The question is at which biaxial strain in the (111) plane the density of NaF (rock salt) reaches 2.66 g/cm³, within 0.01 g/cm³. Calculations with PBE in VASP answer it. Calculations are available only at -2, -1, 0, +1 and +2 %, so the answer must be chosen from these settings.

Starting at 0 % gives 2.69 g/cm³.

Because stretching a crystal usually lowers its density, a value that is too high calls for a move to +2 %. That setting gives 2.62 g/cm³.

A linear estimate from the last two results puts the target at about +0.9 %, so the run is made at +1 %, the closest setting available, and gives 2.66 g/cm³.

This agrees with the target of 2.66 g/cm³ within the tolerance, so the search ends after three runs.